**Dependence of the lattice parameter a of Sc2Al3B3N8 (Pm) on pressure**

Calculations with r2SCAN, carried out in VASP, are used to find the pressure that brings the lattice parameter a of Sc2Al3B3N8 (Pm) to 5.417 Å, within 0.002 Å. The data cover the settings 0, 2, 4 and 8 GPa and no others.

Starting at 0 GPa yields 5.440 Å. At this point the value is too high. From physics, pressure usually shortens the lattice parameters, so 4 GPa comes next, with a result of 5.417 Å. That result meets the target of 5.417 Å within the tolerance, so no further runs are needed.